**Screening crystals that contain hafnium by volume per atom**

Among 9 crystals that contain hafnium, I want one whose volume per atom is 29.1 Å³, within 0.8 Å³. I run PBE in VASP 6.6.1, one candidate after another.

The mean atomic mass of each candidate is already known:

| candidate | structure | mean atomic mass (u) |
|---|---|---|
| Hf4F3 | P-42m | 110.14 |
| HfH3 | P6/mmm | 45.38 |
| HfC5 | P-62m | 39.76 |
| HfSi3O2 | R-3m | 49.12 |
| HfMoTe6 | P312 | 130.00 |
| Lu3Hf2F | P6/mmm | 150.15 |
| Hf2SnSe6 | P-31m | 105.50 |
| Hf3SnTe8 | C2/m | 139.58 |
| HfB | P4/mmm | 94.65 |

Earlier results for crystals that contain hafnium show that those with a higher mean atomic mass mostly have a larger volume per atom. I use this to choose candidates.

The first calculation, for HfH3, gives 9.8 Å³.

That is below the target. Next is HfMoTe6, with a higher mean atomic mass of 130.00 u. Result: 29.7 Å³.

That is the crystal sought. I needed two runs to find it.